We search for the strain along [110] under uniaxial stress at which the uniaxial stress of Zn5Ni4Ag (P4/mmm) reaches -1.5 GPa within 0.2 GPa, computing each run with PBE in GPAW. We restrict the calculations to the settings -1.5, -0.75, +0.75 and +1.5 %, since the setup admits no others.

Starting at +1.5 %, we find 1.4 GPa. The current value is too high. Since more stretching needs more tensile stress, the search moves to -0.75 %, which gives -0.7 GPa.

A straight line through the two latest runs points to about -1.61 %. The closest available setting, -1.5 %, returns -1.6 GPa. This is close enough to the target of -1.5 GPa, and the protocol ends after three runs.

All runs from this protocol appear below, in the order we carry them out.

<table>
<tr><th>strain (%)</th><th>uniaxial stress (GPa)</th></tr>
<tr><td>1.5</td><td>1.4</td></tr>
<tr><td>-0.75</td><td>-0.7</td></tr>
<tr><td>-1.5</td><td>-1.6</td></tr>
</table>